# ZnPtTeSe (P4/mmm): strain along [110] under uniaxial stress required for a specified density

The task is to find the strain along [110] under uniaxial stress at which the density of ZnPtTeSe (P4/mmm) reaches 9.47 g/cm³, within 0.01 g/cm³. Each run is an r2SCAN calculation in the unnamed code. The workflow accepts -2.4, -1.2, 0, +1.2 and +2.4 % as settings and no others.

At 0 %, the first run yields 9.53 g/cm³. It is known that stretching a crystal usually lowers its density. As the value so far is too high, +1.2 % is the appropriate next setting. It yields 9.47 g/cm³. This is within the tolerance of the target, and the search ends after two runs.